Using PBEsol in Quantum ESPRESSO, we search for the strain along [111] under uniaxial stress at which the phonon-limited hole mobility at 300 K along the stress of InP (zinc blende) comes to 522.9 cm²/(V s), allowing a deviation of 30.0 cm²/(V s). The mobility also draws on other calculations: HSE06 bands from VASP, and GGA electron–phonon couplings from Quantum ESPRESSO. We can run the calculation only at -2, -1, 0, +1 and +2 %.

The first run, at 0 %, gives 169.7 cm²/(V s). The result lies below the target. Since a single run does not show the direction, we try +2 % next and obtain 90.0 cm²/(V s).

The last step goes the wrong way, so we turn to -2 %, on the other side. It gives 726.5 cm²/(V s). A straight line through the last two runs reaches the target at about -0.7 %. The nearest available setting is -1 %, and it gives 538.0 cm²/(V s). With this value inside the tolerance, the search stops. It takes four runs in all.